The aim is to find, among 12 crystals that contain lanthanum, a crystal whose elastic constant C12 is 51.7 GPa to within 5.0 GPa. Candidates are calculated one after another using MACE-MPA-0 in MACE.

The table below lists the formation energy of each candidate, taken from previous calculations.

\begin{tabular}{lrr}
\hline
candidate & structure & formation energy (eV/atom) \\
\hline
RbLaHf2O6 & P4/mmm & -3.4258 \\
LaNbGe2O8 & I-4m2 & -2.3670 \\
NaLaBi & I4/mmm & -0.4954 \\
LaGa3 & Cu3Au type & -0.4994 \\
La2AlGaO6 & R-3 & -3.1493 \\
LaAl2BiO6 & P-3m1 & -2.6606 \\
YbLaAl2O6 & P-3m1 & -3.0060 \\
LaLuAl2O6 & P4/mmm & -3.3734 \\
NaLaSn2O6 & P4/mmm & -2.2345 \\
LaScAlGaO6 & R3 & -3.0762 \\
LaYCu2Sb4 & P4mm & -0.6806 \\
LaTiRu2O6 & R3 & -2.0884 \\
\hline
\end{tabular}

For crystals that contain lanthanum, previous results indicate that the elastic constant C12 is mostly lower where the formation energy is higher. The choice of candidates is guided accordingly.

1. LaLuAl2O6 is calculated first. Its elastic constant C12 is 133.5 GPa.
2. The value lies above the target. Moving to a higher formation energy, the next choice is LaTiRu2O6 (formation energy: -2.0884 eV/atom), with the result 160.5 GPa.
3. For LaTiRu2O6, the result departs from the target despite the trend, which indicates that factors other than formation energy play a part. The search goes on. Since the value exceeds the target, the next candidate has a higher formation energy. This is LaGa3 (-0.4994 eV/atom), which yields 34.2 GPa.
4. On a linear estimate from the last two results, a formation energy of roughly -0.7196 eV/atom is required. The nearest remaining candidate is LaYCu2Sb4, at -0.6806 eV/atom, which yields 47.5 GPa.

With this result inside the tolerance, the crystal is identified and the search stops.